Which of 10 crystals that contain barium has a formation energy of -2.534 eV/atom, within 0.080 eV/atom? We calculate the formation energy for one candidate at a time, with PBE in VASP.

Past calculations have worked out the volume per atom for each of these crystals. The table below collects them.

| candidate | structure | volume per atom (Å³) |
|---|---|---|
| BaCd3Fe8 | I4_1/amd | 17.32 |
| BaPd2As2 | C2/m | 21.95 |
| BaTi4Pb3O12 | I4mm | 14.19 |
| BaCo2As2O8 | R-3 | 13.62 |
| Ba2TaRuO6 | Fm-3m | 13.57 |
| BaSrZr2O6 | Amm2 | 14.89 |
| BaLaMn2Sb4 | I4mm | 28.25 |
| Ba2NbAsO6 | P4/mmm | 14.51 |
| Ba2NbPO6 | P4/mmm | 13.94 |
| BaSrTi2S6 | P4/mmm | 22.22 |

Among crystals that contain barium, a larger volume per atom mostly goes with a higher formation energy, according to earlier results. The search uses this to pick the next candidate. First up is BaPd2As2, with a formation energy of -0.745 eV/atom. That is too high. So the next crystal should have a smaller volume per atom. We pick Ba2NbPO6, with 13.94 Å³. It gives -2.371 eV/atom. To bring the value down, we need a smaller volume per atom. Ba2TaRuO6 has 13.57 Å³ and gives -2.491 eV/atom. That is close enough to -2.534 eV/atom. The search among the crystals ends here.